A target electron affinity among films that contain carbon

We search 12 films that contain carbon for an electron affinity of 2.02 eV. The tolerance is 0.10 eV. Candidates are calculated one at a time with PBE+D3(BJ) in CP2K. These calculations use structures that were relaxed with PBE.

For each candidate, earlier calculations provide the band gap. These values are collected below.

\begin{tabular}{lrrr}
\hline
candidate & crystal structure & film & band gap (eV) \\
\hline
BaMgC2O6(11-20) & R-3m & 7.6 Å & 3.79 \\
Ga2CS(11-20) & R3m & 3.5 Å & 1.52 \\
GeSn4C3(11-20) & R3m & 7.5 Å & 0.40 \\
Cs2TeC2SN2(100) & – & 8 Å, Te at the surface & 3.57 \\
K2Ge2CS(11-20) & P3m1 & 7.0 Å & 0.43 \\
Al2Ga2C3(11-20) & R-3m & 6.7 Å & 1.19 \\
SiPbC2(11-20) & P3m1 & 6.8 Å & 0.39 \\
Si3C(11-20) & P3m1 & 3.4 Å & 0.16 \\
Cs2SeC2SN2(100) & – & 8 Å, Se at the surface & 3.80 \\
Cs2C2SN2O(100) & – & 8 Å, O at the surface & 4.14 \\
In2TeC(11-20) & R3m & 8.0 Å & 0.63 \\
CsCSN(100) & – & 8 Å, S at the surface & 4.03 \\
\hline
\end{tabular}

The trend holds within films that contain carbon. Earlier results link a larger band gap to a smaller electron affinity in most cases. So the band gap guides the choice.

1. The first candidate is Cs2C2SN2O(100). Its electron affinity comes out as 1.08 eV.
2. The last result is too low. So the next candidate has a smaller band gap: Cs2TeC2SN2(100), at 3.57 eV. It gives 1.49 eV.
3. We are below the target. We pick a crystal with a smaller band gap. That is Ga2CS(11-20), with 1.52 eV, and it gives 3.92 eV.

The search ends here without a match. From the results so far and the rule that guided the search, the wanted crystal should have a band gap between 1.52 eV and 3.57 eV. None of the untried candidates has a band gap in that range. The closest result was that of Cs2TeC2SN2(100), at 1.49 eV.